Question: at what strain along [100] under uniaxial stress is the volume per atom of TaVO5 (P2_1/m) equal to 12.63 Å³, within 0.01 Å³? Method: r2SCAN calculations with VASP. Only the settings -3, -2, -1 and 0 % are available for runs.

Start with 0 %: the result is 12.91 Å³.

So far the result is too high. We know that stretching a crystal usually gives it more volume, so we move to −2 % and get 12.73 Å³.

Draw a straight line through the last two results: it hits the target near −3.1 %. The nearest setting we can use is −3 %, and it gives 12.63 Å³.

This is within the tolerance, so the search stops here.

The following table summarises each run in the order of calculation.

| strain (%) | volume per atom (Å³) |
|---|---|
| 0 | 12.91 |
| −2 | 12.73 |
| −3 | 12.63 |